Which of 12 crystals that contain oxygen has a band gap of 3.241 eV, within 0.300 eV? The band gap is calculated for one candidate at a time with DD-r2SCANH in VASP. The structures used here are not relaxed with the same method. They were relaxed earlier with PBEsol.

For every candidate, the mean atomic mass is already known. It is listed in the table below.

| candidate | structure | mean atomic mass (u) |
|---|---|---|
| CaTiO3 | Amm2 | 27.19 |
| Li3VO4 | I-42m | 16.97 |
| Li3PO4 | I-42m | 14.47 |
| MgZnGeO4 | Imma | 32.33 |
| NaTaO2 | P6_3/mmc | 58.98 |
| PbTiO3 | Amm2 | 60.61 |
| BaTiO3 | Amm2 | 46.64 |
| KTaO2 | P6_3/mmc | 63.01 |
| Al2O3 | R-3c | 20.39 |
| SrTiO3 | Amm2 | 36.70 |
| LaAl2BiO6 | P-3m1 | 49.78 |
| TaAgO3 | cubic perovskite | 67.36 |

Earlier results for crystals that contain oxygen show that those with a higher mean atomic mass mostly have a smaller band gap. This rule guides the choice of the next candidate.

We start with LaAl2BiO6, which gives 3.981 eV. To lower the result, we choose a higher mean atomic mass. The candidate PbTiO3 (60.61 u) gives 3.210 eV. This crystal meets the target of 3.241 eV within the tolerance. The search ends here, after two runs.